Selecting a crystal with a set maximum zone-centre phonon frequency without LO shift from crystals that contain indium

Among 12 crystals that contain indium, the workflow seeks one with a maximum zone-centre phonon frequency without LO shift within 20.00 cm⁻¹ of 433.85 cm⁻¹, calculating the maximum zone-centre phonon frequency without LO shift with r2SCAN in the unnamed code for one candidate at a time. Earlier calculations give the bulk modulus of each candidate:

| candidate | bulk modulus (GPa) |
|---|---|
| Ga3InAs4 (P-43m) | 68 |
| Al3InO6 (R-3) | 194 |
| YSc2In2N5 (Imm2) | 190 |
| Sc2AlInO6 (R3) | 197 |
| ScGa2InO6 (P-3m1) | 201 |
| AlGaIn2AsP3 (Cm) | 75 |
| InSb (wurtzite) | 42 |
| MnGaInTe4 (I-4) | 29 |
| Y2Sc3InN6 (C2/m) | 189 |
| GaIn3N4 (P-43m) | 152 |
| GaInO3 (R3c) | 186 |
| AlInBiAs (Pm) | 50 |

Among crystals that contain indium, earlier results show that a higher bulk modulus mostly goes with a higher maximum zone-centre phonon frequency without LO shift. This guides the choice of candidates.

YSc2In2N5 comes first and gives 611.54 cm⁻¹. This is too high, so the next candidate has a lower bulk modulus: GaIn3N4, with 152 GPa. It gives 611.77 cm⁻¹. For GaIn3N4, the result moved the wrong way despite its bulk modulus, so the rule of thumb is not exact. The search goes on. Next, with a lower bulk modulus: Ga3InAs4 (68 GPa), giving 251.43 cm⁻¹. Since the value is too low, the next candidate is AlGaIn2AsP3, whose bulk modulus is higher (75 GPa). Result: 423.17 cm⁻¹. AlGaIn2AsP3 gives 423.17 cm⁻¹, which meets the target of 433.85 cm⁻¹. The search took four runs.